This search covers 15 crystals of space group P3m1 that contain phosphorus. The goal is a bulk modulus of 37.90 GPa within 7.00 GPa, and candidates are calculated one after another using PET-OMat-S in UPET.

For each candidate we already have the volume per atom from previous calculations, as listed here:

\begin{tabular}{lr}
\hline
candidate & volume per atom (Å³) \\
\hline
Al2Ga6AsP7 & 21.22 \\
Al3In3PN5 & 14.44 \\
InBPN & 14.12 \\
AlBPN & 11.65 \\
Ta2ReMoP4 & 15.10 \\
In3Sb2P & 33.09 \\
Ga2InAsP2 & 23.67 \\
B6Sb5P & 17.24 \\
GaBPN & 12.05 \\
B3PN2 & 7.73 \\
GaB2PN2 & 9.87 \\
MnCdPI & 24.07 \\
Ga3InP4 & 22.24 \\
Al2Ga2PN3 & 13.09 \\
AlGa2PN2 & 14.31 \\
\hline
\end{tabular}

Among crystals of space group P3m1 that contain phosphorus, a larger volume per atom has mostly gone with a lower bulk modulus in earlier results, and this guides which candidate to try next. Starting with Al3In3PN5, we obtain 127.63 GPa. Since the value is too high, the next choice is MnCdPI, whose volume per atom of 24.07 Å³ is larger. It yields 39.28 GPa. That result is within the tolerance, so this crystal is the one sought.